Among 9 films that contain barium, we look for a minimum direct gap of 2.324 eV within 0.100 eV, running PBEsol calculations in VASP for one candidate at a time. For each candidate, the mean nearest-neighbour distance is already known from earlier calculations:

```
candidate,crystal structure,film,mean nearest-neighbour distance (Å)
BaSrHgAs2(11-20),P3m1,9.2 Å,2.84
Ba2TlPCl2(11-20),P-6m2,8.9 Å,2.99
BaSnO2(010),P2_1/c,10.9 Å,2.20
BaCdTe2(110),–,"10 Å, Cd at the surface",3.06
BaSeO3(010),P2_1/m,8.5 Å,1.90
BaSbBr(010),Fdd2,7.7 Å,2.98
BaSrZr2O6(100),I-42m,8.7 Å,2.13
BaAg2S2(11-20),P-3m1,6.5 Å,2.61
Ba2S3(110),I4_1md,4.2 Å,2.59
```

Earlier results for films that contain barium show that those with a larger mean nearest-neighbour distance mostly have a smaller minimum direct gap, and this guides the choice.

The search begins with BaSbBr(010). Its minimum direct gap is 0.321 eV.

Too low. We therefore turn to BaSrZr2O6(100), whose mean nearest-neighbour distance is smaller at 2.13 Å, and obtain 3.708 eV.

The linear estimate through the last two points is a mean nearest-neighbour distance of 2.48 Å. The nearest candidate still open is Ba2S3(110), with 2.59 Å. The result is 1.797 eV.

We are below the target and move to a smaller mean nearest-neighbour distance: BaSnO2(010), at 2.20 Å, yields 1.922 eV.

This report ends the search with no match. The results and the search rule narrow the mean nearest-neighbour distance of the wanted crystal to a range from 2.13 Å to 2.20 Å. The candidates we have not yet tried all lie outside that range. Of the results we have, BaSnO2(010)'s 1.922 eV comes closest.